For GeSnSb4Te8 (single layer), the share of Te replaced by Se that gives a lattice parameter a of 4.17 Å, within 0.01 Å, is sought here with PBE in CP2K. Calculations can be carried out only at the following settings: 0, 25, 50, 75 and 100 %.

At 100 %, the first run gives 4.10 Å. Because the opening run used the extreme setting and fell short of the target, the remaining options all lie on one side of it. Next in line is 50 %, with a result of 4.23 Å. A straight line through the last two runs reaches the target at about 73 %. The nearest available setting is 75 %, which gives 4.17 Å. That result lies within the tolerance, so the search stops here after three runs.

Listed in the following table are all runs, in the order they were made.

```
share replaced (%)	a (Å)
100	4.10
50	4.23
75	4.17
```